# Adjusting thickness of a hydrogen-capped film with (110) faces to reach a chosen electron affinity in SiC (zinc blende)

For SiC (zinc blende), the electron affinity depends on the thickness of a hydrogen-capped film with (110) faces. Runs with r2SCAN in VASP find the thickness of a hydrogen-capped film with (110) faces that gives 2.5 eV, within 0.1 eV. Runs are possible only at 4.6, 6.2, 7.7 and 9.2 Å.

At 7.7 Å, the first run gives 2.8 eV.

The value so far is too high. A second run follows at 4.6 Å, to see which way to go. Result: 2.3 eV.

The target falls between the runs at 4.6 Å and 7.7 Å. The run at 6.2 Å lies between them. It gives 2.5 eV.

This is close enough. The search stops.

Below is the full list of runs, in the order they were carried out.

```json
[
  {"thickness (Å)": 7.7, "electron affinity (eV)": 2.8},
  {"thickness (Å)": 4.6, "electron affinity (eV)": 2.3},
  {"thickness (Å)": 6.2, "electron affinity (eV)": 2.5}
]
```